We want to find the share of In replaced by Al at which In4As3P (Pmm2) has an estimated Vickers hardness of 5.71 GPa, within 0.09 GPa. The runs are done with PBE, using VASP 6.6.1. It is worth stating the constraint explicitly: the only settings available for runs are 25, 50, 75 and 100 %.

At 50 %, the starting point, the result is 5.03 GPa. The value is below the target. With a single point the direction is not yet known, so a second run follows at 25 %. It gives 4.51 GPa. The straight line through the two most recent results crosses the target close to 83 %. So we run at 75 %, the nearest setting, and get 5.65 GPa. The result is close enough to the target of 5.71 GPa, and no further runs are needed.